Problem: find the pressure for which the Poisson's ratio of Cr (bcc) is 0.306, within 0.001. Method: calculations with PBEsol, carried out in Quantum ESPRESSO. Runs are possible at 0, 2, 4, 6 and 8 GPa and at no other setting.

We start at 0 GPa. The result is 0.297. Next comes 2 GPa, which gives 0.299. It is chosen because the first run, made at the extreme setting, gave a value that was too low, so only settings on the opposite side are left to try. From a straight line through the two latest points, the target should be near 9.0 GPa. At 8 GPa, the nearest possible setting, we get 0.306. No more runs are needed, since this result is within the tolerance of the target.